**Which share of Ga replaced by Al gives the maximum zone-centre vibration frequency we want for GaInSe2 (single layer)**

Goal: find the share of Ga replaced by Al that brings the maximum zone-centre vibration frequency of GaInSe2 (single layer) to 354.93 cm⁻¹, give or take 5.00 cm⁻¹. Method: r2SCAN, code: the unnamed code. Calculations can be done at 0, 33.3, 66.7 and 100 %, and at no other setting.

A first calculation at 100 % yields 380.61 cm⁻¹. With the first run at an end of the range and its value too high, there is just one side left to search. Next in line is 33.3 %, giving 352.97 cm⁻¹. The result lies within the tolerance, and we stop the search at this point.